Calculations with PBEsol in the unnamed code are used to find which of 13 crystals that contain gallium has a minimum optical phonon frequency of 29 cm⁻¹, within 2 cm⁻¹. They are made for one candidate at a time. We begin from the mean nearest-neighbour distance of the candidates, available from earlier calculations and listed below.

```
candidate,mean nearest-neighbour distance (Å)
Ga2InAs2P (P3m1),2.4380
AlGa2Ag3O6 (C2/m),1.9760
GaInSbAs (Pmc2_1),2.5753
TiGa2Ag (P3m1),2.7937
ScGa5N6 (P3m1),1.9613
Al2Ga3As5 (Imm2),2.4511
GaIn3As4 (R3m),2.5637
GaB2SbAs2 (P3m1),2.1429
Y3ScGa4In4N12 (P3m1),2.2266
Ga2AgAsSe2 (I-4m2),2.4702
Ga2BiSb (R3m),2.6722
GaInO3 (R32),2.0291
Ga3Rh (Cu3Au type),2.7449
```

Within crystals that contain gallium, earlier results show a larger mean nearest-neighbour distance mostly paired with a lower minimum optical phonon frequency, and this is what guides the choice here. Starting with Ga2InAs2P, we find a minimum optical phonon frequency of 44 cm⁻¹. Since the value is too high, the next candidate is GaInSbAs, with a larger mean nearest-neighbour distance of 2.5753 Å. Its result is 30 cm⁻¹. The result meets the target of 29 cm⁻¹ within the tolerance, and this crystal is the one sought.